## A search of crystals that contain nitrogen for a given density

The task is to find, among 16 crystals that contain nitrogen, one with a density of 5.1 g/cm³ ± 0.3 g/cm³. Candidates are calculated one after another with TPSS in VASP. Known values of the mean atomic mass for the candidates are as follows.

| candidate | mean atomic mass (u) |
|---|---|
| Y2ScInN4 (Pmmm) | 49 |
| HfMoN (P3m1) | 96 |
| ZrHfN2F2 (P-4m2) | 56 |
| ScAlN2 (P4/nmm) | 25 |
| Hf2SeN2 (P-3m1) | 93 |
| InNi3N (Pm-3m) | 61 |
| ZrRuN2 (P-6m2) | 55 |
| AlGaIn2N4 (Pm) | 48 |
| YScN2 (R-3m) | 40 |
| AlInSbN (P-4m2) | 69 |
| Lu2InN3 (P-3m1) | 84 |
| NbV2N3 (P-62m) | 39 |
| ZnSnN2 (P3m1) | 53 |
| WN (WC type) | 99 |
| Mg4HfN4 (P-43m) | 37 |
| InN (zinc blende) | 64 |

In earlier results for crystals that contain nitrogen, those with a higher mean atomic mass mostly also had a higher density. This trend is used to decide which candidate to try next.

Starting with HfMoN, the calculated density is 11.6 g/cm³.

The value is too high. We move to a lower mean atomic mass and take Y2ScInN4 (49 u), which gives 6.0 g/cm³.

From the last two points, a straight line suggests a mean atomic mass of about 41 u. Among those left, YScN2 is closest at 40 u. Its result is 5.1 g/cm³.

The result matches the target of 5.1 g/cm³ within the tolerance, and this crystal is the one sought. The search ends after three runs.